Determination of the biaxial strain in the (001) plane at which Ga3InO6 (Cm) attains a prescribed minimum direct gap

It is asked at which biaxial strain in the (001) plane the minimum direct gap of Ga3InO6 (Cm) reaches 1.58 eV, within 0.01 eV. The question is answered by calculations with PBE+D4 in CP2K. The geometries had been obtained in advance by relaxation with PBE. The settings open to calculation are restricted to 0, +0.5, +1 and +1.5 %.

The search is begun at 0 %, where 1.61 eV is obtained.
The first run was made at the outermost setting available, and the value it gave lies above the target. Only settings on one side therefore remain, and the next run is made at +1 %, which gives 1.47 eV.
With the target enclosed by the runs at 0 % and +1 %, the intermediate setting +0.5 % is chosen next. It gives 1.54 eV.
Neither 0 % nor +0.5 % gives a result within the tolerance, even though these two neighbouring settings bracket the target of 1.58 eV. The closer of the two is 0 %, with 1.61 eV. By linear interpolation, the target would be met at about +0.21 %.